This section determines the biaxial strain in the (10-10) plane for which Be (hcp) attains a mean nearest-neighbour distance of 2.240 Å, to within 0.003 Å, using PBE calculations in VASP 6.6.1. For this question, the available settings are -1.5, -0.75, 0, +0.75 and +1.5 %. Runs at any setting in between cannot be made.

Starting at +0.75 %, the calculation returns 2.226 Å. Stretching a crystal usually moves its atoms apart, as is known from physics. With the current value too low, this fixes the side on which the next setting lies, and +1.5 % was therefore run. Its result was 2.239 Å. This is close enough to the target to end the search, which took two runs in total.